**Choosing among crystals of space group Imm2 to match a set minimum optical phonon frequency**

Using PBEsol in VASP, we look through 10 crystals of space group Imm2 one by one for a minimum optical phonon frequency of 54.35 cm⁻¹, within 2.00 cm⁻¹. Earlier calculations give the following bulk moduli for the candidates.

| candidate | bulk modulus (GPa) |
|---|---|
| Ga3In2Sb5 | 47 |
| Hg5TeSe2S2 | 52 |
| Al2Ga2InP5 | 82 |
| AlGa2In2As5 | 64 |
| CdHg2Se3 | 52 |
| ZnCd2S3 | 67 |
| AlIn4Sb5 | 43 |
| TaVN2 | 356 |
| Cd5TeSe2S2 | 53 |
| Al2Ga2InAs5 | 67 |

Among crystals of space group Imm2, a higher bulk modulus has mostly gone with a higher minimum optical phonon frequency in earlier results. We use this to choose the next candidate.

The search begins with Al2Ga2InP5, giving 62.85 cm⁻¹. The result is too high. Choosing a lower bulk modulus, we take ZnCd2S3, whose bulk modulus is 67 GPa, and get 54.19 cm⁻¹. The result meets the target of 54.35 cm⁻¹, so this is the crystal we wanted.